To find a crystal among 12 crystals of space group C2/m that contain arsenic with a mean nearest-neighbour distance of 2.093 Å (within 0.020 Å), candidates were calculated one after another at the r2SCAN+D3(BJ) level using VASP.

The following table lists the mean atomic mass, already known, for each of the candidates.

```
candidate  mean atomic mass (u)
Sb2AsS2                      77
Sb2AsTeSe                   105
Sb2AsTe2                    115
AlB3As4                      45
Sb2AsO2                      70
Sb2AsSe2                     95
As2Se3                       77
HgSbAs                      132
AsPTe3                       98
As2Te3                      107
GeAs                         74
As4Te3S3                     78
```

Among crystals of space group C2/m that contain arsenic, a higher mean atomic mass has mostly gone with a larger mean nearest-neighbour distance in earlier results, and the choice of candidates is guided by this. We began with HgSbAs, whose mean nearest-neighbour distance comes out as 2.679 Å. As the result is too high, Sb2AsO2 was taken next because of its lower mean atomic mass, 70 u, and it gives 2.094 Å. The search therefore ends with this crystal, which is the one that was sought.